Here we search for one setting. What strain along [100] under uniaxial stress brings the minimum direct gap of In2CdTe2Se2 (C2) to 0.82 eV? We accept any result within 0.01 eV. The runs use GPAW 26.7.0 with PBE. The answer must come from the settings we can actually run. Those are -3, -1.5, 0, +1.5 and +3 %, and only those.

Run one, at 0 %, gives 0.72 eV. The result lies below the target. One run gives no direction, so we test +1.5 %. That gives 0.77 eV.

A linear estimate gives about +3.0 %. We pick +3 %, the closest available setting. The run gives 0.81 eV. That is within the tolerance, so the search ends.